This memo describes a search for the biaxial strain in the (0001) plane at which Sc3Ga2InN6 (P3m1) has a volume per atom of 10.791 Å³, within 0.030 Å³. Each run is a calculation with PBEsol in the unnamed plane-wave code. Calculations can be run only at the following settings: -3.6, -2.4, -1.2 and 0 %.

Starting at -1.2 %, the calculation gives 10.597 Å³.

With the result too low, the choice of the next setting follows from the fact that stretching a crystal usually gives it more volume. Running 0 % gives 10.792 Å³. That result is close enough to 10.791 Å³, and the search stops.